### The maximum zone-centre phonon frequency without LO shift of crystals that contain molybdenum: a search for a set value

We look for a maximum zone-centre phonon frequency without LO shift of 773 cm⁻¹, within 30 cm⁻¹, among 15 crystals that contain molybdenum. Each candidate is calculated separately. The method is SevenNet-0, the program SevenNet. Each candidate's mean atomic mass is known in advance. It is listed below.

```
candidate          mean atomic mass (u)
RhIr2Mo (P3m1)                    145.8
WMoO6 (P42_12)                     47.0
CrMo2N (P6_3/mmc)                  64.5
W5Mo2 (Fmmm)                      158.7
Ba2ZnMoO6 (Fm-3m)                  53.2
Re2MoO9 (Cmmm)                     51.0
CuPt2Mo2 (I4mm)                   129.1
CrMo5N6 (C2/m)                     51.3
VMoN2 (R-3m)                       43.7
TiMoC (P3m1)                       51.9
W2MoO9 (Cmmm)                      50.6
MoSnPbO6 (P312)                    57.5
Ti4MoCN4 (Imm2)                    35.5
TiNbRhMo (F-43m)                   84.9
WMo6 (R-3)                        108.5
```

Earlier results hold a useful hint for crystals that contain molybdenum. Those with a higher mean atomic mass tend to have a lower maximum zone-centre phonon frequency without LO shift. So the mean atomic mass guides the search.

The first candidate is MoSnPbO6. Its maximum zone-centre phonon frequency without LO shift comes out as 695 cm⁻¹. This is too low. So we pick a crystal with a lower mean atomic mass: WMoO6, with 47.0 u. It gives 1035 cm⁻¹. The straight line through the last two results reaches the target at a mean atomic mass of about 55.1 u, and Ba2ZnMoO6 (53.2 u) is closest among those left. It gives 757 cm⁻¹. We have found a match. Ba2ZnMoO6 gives 757 cm⁻¹.